Calculations with PET-OMAD-S in UPET are used to find the biaxial strain in its plane at which the mean nearest-neighbour distance of SnBiSbTe4 (single layer) comes to 3.072 Å, within 0.002 Å. The available runs cover -1.5, 0, +1.5 and +3 % and nothing in between.

Starting from 0 %, the calculation gives 3.057 Å. The value so far is too low. Since stretching a crystal usually moves its atoms apart, the next setting to try is +3 %, which gives 3.079 Å. A linear estimate from the last two results points to about +2.0 %. We run the nearest available setting, +1.5 %, and get 3.067 Å. None of the settings works. The target of 3.072 Å lies between the values from +1.5 % and +3 %, adjacent settings that both fall outside the tolerance. Of these, +1.5 % is closer, with 3.067 Å. Interpolating linearly, the target corresponds to about +2.1 %.

All of the runs discussed above are gathered here in the order they were performed.

| strain (%) | mean nearest-neighbour distance (Å) |
|---|---|
| 0 | 3.057 |
| 3 | 3.079 |
| 1.5 | 3.067 |